## Matching a wanted ionisation energy within a set of films with (11-20) faces

We search among 15 films with (11-20) faces for one with an ionisation energy of 5.013 eV. A difference of 0.060 eV is allowed. Each candidate is calculated in turn with r2SCAN+D4 in VASP. The atomic positions and cells had been relaxed with PBE before these runs. The band gap of every candidate is known from earlier calculations. Here they are.

\begin{tabular}{lrrr}
\hline
candidate & crystal structure & film & band gap (eV) \\
\hline
HgCdSe2(11-20) & P3m1 & 8.8 Å & 1.4 \\
Mg3ZnO4(11-20) & P3m1 & 4.9 Å & 2.8 \\
LiGaSe2(11-20) & – & 8 Å, Se at the surface & 1.7 \\
GaInAsP(11-20) & P3m1 & 4.1 Å & 2.1 \\
Li2Ga2TeSe3(11-20) & – & 8 Å, Te at the surface & 1.6 \\
Ga2InSb2As(11-20) & P3m1 & 8.8 Å & 1.0 \\
Ga3Sb2As(11-20) & P3m1 & 8.6 Å & 0.9 \\
Si3C(11-20) & P3m1 & 3.4 Å & 0.3 \\
Al4SbAs2P(11-20) & – & 8 Å, Sb at the surface & 1.2 \\
MgCd2Te3(11-20) & P3m1 & 7.0 Å & 2.2 \\
Cd2SeS(11-20) & P3m1 & 8.6 Å & 2.1 \\
Al8BiSbAs4P2(11-20) & – & 8 Å, Bi at the surface & 1.2 \\
LiCl(11-20) & wurtzite & 9.8 Å & 6.6 \\
GaInSb2(11-20) & P3m1 & 9.1 Å & 1.1 \\
Cd5Se2S3(11-20) & R-3m & 4.0 Å & 1.4 \\
\hline
\end{tabular}

For films with (11-20) faces, earlier results link band gap and ionisation energy. Where the band gap is larger, the ionisation energy is mostly higher too. This helps us pick candidates. The first candidate is HgCdSe2(11-20). Its ionisation energy comes out as 5.923 eV. The result is too high. A crystal with a smaller band gap should help. We choose Si3C(11-20), at 0.3 eV, and get 4.748 eV. The straight line through the last two results reaches the target at a band gap of about 0.5 eV, and Ga3Sb2As(11-20) (0.9 eV) is closest among those left. It gives 4.887 eV. Too low. We need a larger band gap, so we take GaInSb2(11-20) (1.1 eV). It gives 4.977 eV. It is within the tolerance, so the search ends with this crystal.